# Dependence of the density of SrTe (rock salt) on biaxial strain in the (001) plane

To locate the biaxial strain in the (001) plane that brings the density of SrTe (rock salt) to 5.186 g/cm³ (tolerance 0.010 g/cm³), we carried out a series of LDA calculations with VASP. Calculations are available only at the following settings: -1.6, -0.8, 0, +0.8 and +1.6 %.

An initial calculation at 0 % yields 5.111 g/cm³. It is known that stretching a crystal usually lowers its density. As the value so far was too low, the search moved to -1.6 %, where the result was 5.260 g/cm³. Drawing a straight line through the two most recent runs gives an estimate of about -0.81 %. The nearest setting available is -0.8 %, which yields 5.184 g/cm³. This agrees with the target of 5.186 g/cm³ within the tolerance, and the search ends after three runs.

All of the calculations discussed in this section are listed below in the order of execution.

```
strain (%)	density (g/cm³)
0	5.111
-1.6	5.260
-0.8	5.184
```